Choice of the share of Br replaced by Cl for a wanted density in AgBr (zinc blende)

The density of AgBr (zinc blende) is to be brought to 4.74 g/cm³, within 0.04 g/cm³. The required share of Br replaced by Cl is found by runs with r2SCAN+D3(BJ), done in the unnamed plane-wave code. No settings other than 0, 25, 75 and 100 % can be used for the runs.

A first run at 0 % gives 5.23 g/cm³. Too high a value was returned by the first run. That run had been made at an extreme setting. For this reason the remaining candidates all lie on one side, and 75 % is taken next. The result is 4.73 g/cm³.

This lies within the tolerance of the target. The search is finished after two runs. If the runs are interpolated, 4.74 g/cm³ is reached at about 73.5 %.